Tuning the minimum direct gap of Y2O3 (P-3m1) by shear strain between [0001] and [11-20]

I need the shear strain between [0001] and [11-20] at which Y2O3 (P-3m1) has a minimum direct gap of 4.50 eV, with a tolerance of 0.01 eV. To find it I ran PBEsol calculations in the unnamed plane-wave code at several settings. The settings open to me are 0, +1.8, +3.6 and +5.4 %. Nothing in between can be run.

My first setting was 0 %, which gives 4.55 eV. The first run was at the end of the setting range, and its value was too high. With only one direction left, I moved to +1.8 %, which gave 4.54 eV. Since the change went the right way but fell short, the next setting is +3.6 %, further along. Result: 4.50 eV. This value is acceptable, and I stopped the search.